The question is at which thickness of a film with (10-10) faces the minimum direct gap of AlP (wurtzite) reaches 2.698 eV, within 0.005 eV. Calculations with HSE06@PBE in GPAW are used to answer it. Prior to these calculations, all structures had been relaxed using LDA. Only the settings 6.6, 10, 13.3 and 16.6 Å were available for the calculations.

The series began at 10 Å, with a result of 2.743 eV. The value exceeds the target, and one run alone does not indicate the direction. A second run at 6.6 Å gave 2.974 eV.

The last step went in the wrong direction. The next run was made on the other side, at 13.3 Å, and gave 2.709 eV. The last step went in the right direction but not far enough. The next run, at 16.6 Å, gave 2.697 eV. This result falls within the accepted tolerance around the target of 2.698 eV. No further setting was tested.

All runs mentioned so far are summarised below, in the order they were made.

```
thickness (Å),minimum direct gap (eV)
10,2.743
6.6,2.974
13.3,2.709
16.6,2.697
```